This entry tracks a search for the pressure that brings the minimum direct gap of CaSiO3 (cubic perovskite) to 6.90 eV, within 0.03 eV, using HSE06 calculations in VASP. Calculations are available only at the following settings: 0, 3, 6 and 9 GPa.

The search begins at 6 GPa, which gives 7.31 eV.

The result lies above the target. To learn which way to move, a second run was made at 0 GPa, and it gives 6.91 eV. That meets the target within the tolerance, which ends the search after two runs.